The aim here is to find the pressure at which the density of Na6AsPO8 (P23) equals 3.03 g/cm³ to within 0.02 g/cm³. The calculations use r2SCAN as implemented in VASP. Calculations are available only at 0, 2.5, 5 and 7.5 GPa.

Beginning at 0 GPa, the calculation returns 2.92 g/cm³.

So far the value is too low. It is known that pressure raises the density. The next run accordingly used 2.5 GPa and obtained 3.04 g/cm³.

This lies within the tolerance, and the search ends after two runs.